## Finding the biaxial strain in the (001) plane that gives AlB2N3 (I-4m2) the wanted density

The task was to determine the biaxial strain in the (001) plane that brings the density of AlB2N3 (I-4m2) to 3.545 g/cm³ within 0.008 g/cm³. I used MS2 in VASP for this. The calculations can only be carried out at -1.6, -0.8, 0, +0.8 and +1.6 %, so the answer is limited to these settings.

The starting point was 0 %, where the result was 3.462 g/cm³. With the result too low, I relied on the fact that stretching a crystal usually lowers its density. That points towards -0.8 %, which gave 3.502 g/cm³. On a straight line through the two latest runs, the target falls at about -1.66 %. The run at -1.6 %, the closest available, gave 3.544 g/cm³. As this is within the tolerance, no further runs were needed. The search took three runs in total.

For completeness, the table below gives every run, in the order in which it was carried out.

```json
[
  {"strain (%)": 0, "density (g/cm³)": 3.462},
  {"strain (%)": -0.8, "density (g/cm³)": 3.502},
  {"strain (%)": -1.6, "density (g/cm³)": 3.544}
]
```